## Identifying a crystal with a chosen minimum direct gap among crystals of two elements

The minimum direct gap is to be calculated, candidate by candidate, for 15 crystals of two elements until one matches 2.958 eV within 0.100 eV. All runs use LDA in the unnamed plane-wave code.

Below, each candidate is given with its formation energy from prior calculations.

| candidate | structure | formation energy (eV/atom) |
|---|---|---|
| SiO2 | P3_221 | -3.12 |
| HfS2 | CdI2 type | -1.69 |
| BP | wurtzite | -0.44 |
| MgTe | zinc blende | -0.84 |
| Si11C | R3 | 0.09 |
| Al4C3 | R-3m | -0.14 |
| Ta2O5 | Cmmm | -3.14 |
| Si11Sn | R3 | 0.05 |
| MoSn2 | P6_222 | 0.10 |
| SiGe3 | P3m1 | 0.01 |
| RuSi | zinc blende | 0.37 |
| Ta2O5 | Pbam | -3.01 |
| Ta2O5 | Pmmn | -3.14 |
| TiO2 | rutile | -3.40 |
| TiO2 | C2/m | -3.40 |

Prior data on crystals of two elements link a higher formation energy with a smaller minimum direct gap in most cases. This relation directs the search. Starting with SiO2, we obtain a minimum direct gap of 6.112 eV. The value is too high. Next comes MoSn2, with a higher formation energy of 0.10 eV/atom, giving 0.321 eV. Drawing a straight line through the last two results suggests a formation energy near -1.37 eV/atom. The nearest remaining candidate is HfS2 (-1.69 eV/atom), giving 1.562 eV. Too low: the next candidate needs a lower formation energy. Ta2O5 (Pbam), at -3.01 eV/atom, yields 3.022 eV. No further candidates need to be examined, since this crystal meets the tolerance.